We look for the biaxial strain in the (100) plane that brings the density of GeSnO4 (I-4m2) to 6.009 g/cm³, allowing a deviation of 0.020 g/cm³. Each run uses PET-OMAD-S+D3(BJ) in UPET. Calculations can only be carried out at the following settings: -4.5, -3, -1.5 and 0 %.

The search begins with a run at -4.5 %, which gives 6.274 g/cm³.

It is known that stretching a crystal usually lowers its density. Since the value so far is too high, this points the search toward -1.5 %, and that setting gives 6.019 g/cm³.

Since this value lies within the tolerance, no further run is needed.